A worked search: the bulk modulus of crystals of two elements

Which of 8 crystals of two elements had a bulk modulus of 268.26 GPa, within 8.00 GPa? To find out, we calculated the bulk modulus of one candidate at a time, using BLYP in VASP.

For each candidate, the formation energy was available from earlier calculations, and we gathered these values into the table below.

| candidate | structure | formation energy (eV/atom) |
|---|---|---|
| YSe | zinc blende | -1.50 |
| LuB6 | Pm-3m | -0.31 |
| LaB6 | Pm-3m | -0.56 |
| YB6 | Pm-3m | -0.43 |
| WB2 | P6/mmm | 0.06 |
| YSe | rock salt | -1.76 |
| MoB2 | P6/mmm | -0.16 |
| TiAl | P4/mmm | -0.41 |

Among crystals of two elements, a higher formation energy had mostly gone together with a higher bulk modulus in earlier results. This pattern helped us decide which candidate to try.

Our first calculation was for TiAl, which gave 103.01 GPa. Too low. We moved to a crystal with a higher formation energy and chose MoB2, at -0.16 eV/atom. Its result was 271.16 GPa. This was the crystal we had been looking for, so the search stopped here.